To find which of 13 films with (110) faces has an ionisation energy of 4.37 eV within 0.09 eV, I calculated the ionisation energy for one candidate at a time with PBEsol in Quantum ESPRESSO.

Here are the band gaps of the candidates, taken from calculations done before:

| candidate | crystal structure | film | band gap (eV) |
|---|---|---|---|
| Ge(110) | diamond | 10.1 Å, H-capped | 0.6 |
| HgS(110) | zinc blende | 10.4 Å | 0.5 |
| Ta2O5(110) | Cmmm | 11.1 Å | 2.4 |
| Mg4ZnO5(110) | I4/m | 18.9 Å | 2.6 |
| KHS(110) | P2_1/m | 9.5 Å | 3.2 |
| SrF2(110) | fluorite | 12.2 Å | 5.6 |
| LiCuCl2(110) | – | 7 Å, Cu at the surface | 1.5 |
| GaN(110) | zinc blende | 9.5 Å | 1.6 |
| LiZnN(110) | half-Heusler | 6.9 Å | 0.5 |
| RbK2Cl3(110) | I4/mmm | 12.7 Å | 4.9 |
| ZnTe(110) | zinc blende | 10.7 Å | 1.7 |
| CsCl(110) | CsCl type | 23.0 Å | 4.6 |
| InSb(110) | zinc blende | 13.9 Å | 0.5 |

For films with (110) faces, previous results suggest that the band gap and the ionisation energy tend to rise together. So a candidate with a larger band gap is likely to have a higher ionisation energy as well. First up is LiZnN(110), with an ionisation energy of 2.91 eV. We are below the target, so I chose KHS(110), which has a larger band gap (3.2 eV). The calculation gives 4.61 eV. A straight line through the last two results puts the target at a band gap of about 2.8 eV. Of the remaining candidates, Mg4ZnO5(110) comes nearest (2.6 eV), and it gives 4.80 eV. That goes against the rule of thumb: Mg4ZnO5(110) is further from the target, so the band gap alone doesn't decide it. We are above the target, so I chose GaN(110), which has a smaller band gap (1.6 eV). The calculation gives 5.84 eV. So GaN(110) didn't follow the trend. Its result is further off, and the band gap is evidently not all that counts. We are above the target, so I chose Ge(110), which has a smaller band gap (0.6 eV). The calculation gives 4.34 eV. So this crystal is the one, found after five runs.